### Which biaxial strain in the (0001) plane brings ZnSe (wurtzite) to the target density?

We want the biaxial strain in the (0001) plane that brings the density of ZnSe (wurtzite) to 5.21 g/cm³, allowing 0.01 g/cm³ either way. Calculations with Stillinger-Weber in LAMMPS 22 Jul 2025 settle this. We can only run the calculation at -1, 0, +1 and +2 %.

The starting point is +2 %, with a result of 5.14 g/cm³.

With the value too low at this point, the physics helps: stretching a crystal usually lowers its density. Following that, the next setting is 0 %, which gave 5.26 g/cm³.

The linear estimate from the last two runs is about +0.8 %. The nearest setting we can use is +1 %, and it gives 5.20 g/cm³.

That is inside the tolerance for a target of 5.21 g/cm³, so we stop after three runs.